Searching crystals that contain tin for a target density

The aim here is to find, among 10 crystals that contain tin, one with a density of 5.468 g/cm³ to within 0.200 g/cm³. Each candidate gets its own PBEsol calculation in GPAW, one after the other.

The mean atomic mass is already known for every candidate and is listed below.

| candidate | structure | mean atomic mass (u) |
|---|---|---|
| Si5GeSnC | Cm | 42.97 |
| GeSn | P-6m2 | 95.67 |
| Ca2AgSn | Amm2 | 76.68 |
| Si2SnC | I-42d | 46.72 |
| SnPbTe2 | R-3m | 145.28 |
| GeSnTeSe | R3m | 99.48 |
| TiSnO4 | P-3m1 | 38.43 |
| InCuAgSn | P3m1 | 101.24 |
| Ga2CdSnAs4 | I-42m | 83.78 |
| Sn3TeSeS | P3m1 | 99.13 |

Among crystals that contain tin, a higher mean atomic mass has mostly gone with a higher density in earlier results, so that is our guide here. The first candidate is SnPbTe2, and it gives 7.524 g/cm³. Too high. Going to a lower mean atomic mass, we tried InCuAgSn (101.24 u) and got 8.106 g/cm³. Contrary to the rule of thumb, InCuAgSn took us further from the target. Clearly the mean atomic mass doesn't decide everything, and the search goes on. To bring the value down to the target, we chose a crystal with a lower mean atomic mass, namely Si2SnC at 46.72 u. The result is 4.640 g/cm³. To bring the value up to the target, we chose a crystal with a higher mean atomic mass, namely Ga2CdSnAs4 at 83.78 u. The result is 5.485 g/cm³. This is the one we were looking for, found after four runs.